### Search among crystals that contain nickel for a given maximum zone-centre phonon frequency without LO shift

Out of 16 crystals that contain nickel, I want one whose maximum zone-centre phonon frequency without LO shift comes to 678 cm⁻¹ within 10 cm⁻¹. The calculations use MACE-MPA-0 in MACE, and I do them for one candidate at a time. I collected the volume per atom of the candidates from earlier calculations in the following table.

| candidate | volume per atom (Å³) |
|---|---|
| NiRh2 (Immm) | 13.27 |
| CrFe2Co2Ni7 (P-4m2) | 11.18 |
| Co6NiPd (Pmm2) | 11.54 |
| NiCu2Se3 (P-6m2) | 19.65 |
| CdNiO2 (Fd-3m) | 11.44 |
| Al6CoNiRu (P3m1) | 15.71 |
| HfZn5Ni (P4/mmm) | 16.02 |
| Fe3NiB4 (Cm) | 7.84 |
| Co5NiPd (Cm) | 11.69 |
| MnCo2Ni2Pt2Ru (P4/mmm) | 13.07 |
| CoNiSi2Bi2 (R3m) | 18.59 |
| NiPdGe2 (Pmn2_1) | 15.15 |
| LiGa2Ni (Heusler) | 12.90 |
| NiReGe (half-Heusler) | 14.99 |
| Ni7PtSi8 (Cm) | 12.53 |
| Fe3Ni8Pt (Pmmm) | 11.64 |

Earlier results for crystals that contain nickel show that those with a larger volume per atom mostly have a lower maximum zone-centre phonon frequency without LO shift. This relation guides the choice among the candidates.

1. For HfZn5Ni, the first candidate, I get 239 cm⁻¹.
2. Below the target, so next comes Fe3NiB4, whose volume per atom is smaller at 7.84 Å³. It gives 685 cm⁻¹.

This crystal meets the criterion, so I stopped after two runs.